# Searching crystals of space group F-43m for a target band gap

This search asks which of 10 crystals of space group F-43m has a band gap of 5.35 eV, within 0.20 eV. We calculate the band gap with r2SCAN+SOC in the unnamed code, one candidate at a time. Each candidate already has a mean nearest-neighbour distance from earlier calculations. The table collects these values.

| candidate | mean nearest-neighbour distance (Å) |
|---|---|
| InCu2Ag | 2.7167 |
| LiInAuSn | 2.9765 |
| K2InBO4 | 1.9962 |
| K2ScBO4 | 1.9761 |
| Al6GaBP8 | 2.2606 |
| Li2HgBi | 3.0965 |
| TiAl2Ru | 2.6489 |
| TaNb5 | 2.8578 |
| K2GaBO4 | 1.9273 |
| HfSiO4 | 1.6705 |

This trend holds for crystals of space group F-43m in earlier results: as the mean nearest-neighbour distance gets larger, the band gap mostly gets smaller. It guides which candidate comes next. The search begins with K2ScBO4, which gives 3.62 eV. Too low, so we choose HfSiO4, whose mean nearest-neighbour distance is smaller at 1.6705 Å. Its result is 5.35 eV. This crystal reaches the target of 5.35 eV within the tolerance, and the search stops.